This study identifies, by calculation, the strain along [100] under uniaxial stress required for the uniaxial stress of Zn6Ni5Au (Pmmm) to equal 0.537 GPa within 0.070 GPa. All runs use PET-OMat-S as implemented in UPET 0.3.1. Runs are available exclusively at -1, -0.5, +0.5 and +1 %, and no intermediate settings were examined.

An initial run at −1 % yields −0.578 GPa. The result to date is too low. It is established that more stretching needs more tensile stress, so the search continues with +0.5 %, for which a value of 0.316 GPa is obtained. The last two runs, joined by a straight line, indicate a setting of about +0.87 %. The nearest available choice is +1 %, returning 0.661 GPa. The target of 0.537 GPa is bracketed by the neighbouring settings +0.5 % and +1 %, but both results lie outside the tolerance. The best available setting is +1 %, which gives 0.661 GPa, and a straight-line interpolation puts the target at approximately +0.82 %.